Using MACE 0.3.16 with MACE-MPA-0, we calculate the Young's modulus of 15 crystals that contain cadmium, one at a time, until one reaches 96.3 GPa within 4.0 GPa. For each candidate, the volume per atom is already known from earlier calculations:

| candidate | structure | volume per atom (Å³) |
|---|---|---|
| ZnCdHgTe3 | Imm2 | 34.423 |
| CdCoAs | P4/nmm | 16.960 |
| BeCdSeS | P3m1 | 21.468 |
| Ti3Cd2Ni3Si | Amm2 | 14.914 |
| Sc2CdSi2O8 | P-3c1 | 14.672 |
| Ca10ZnCdO12 | C2/m | 13.728 |
| ZnCdC2O6 | R32 | 10.902 |
| MgCd2CuO4 | P3m1 | 14.383 |
| MgZn3CdO5 | Cm | 13.164 |
| BaCd3O4 | Pm-3m | 15.850 |
| Cd4SeS3 | P-43m | 27.220 |
| Cd6SeS5 | P3m1 | 26.925 |
| Na4ZnCdS4 | I222 | 23.369 |
| Be3CdTe2S2 | R3m | 21.707 |
| Mn3CdTe4 | P-3m1 | 25.825 |

For crystals that contain cadmium, earlier results suggest that the Young's modulus is mostly lower where the volume per atom is larger, and the search follows this trend.

1. The first candidate is CdCoAs, with a Young's modulus of 29.3 GPa.
2. Since the value falls short, we try MgZn3CdO5, whose volume per atom is smaller at 13.164 Å³. It gives 97.6 GPa.

That matches the target of 96.3 GPa, so this is the crystal sought.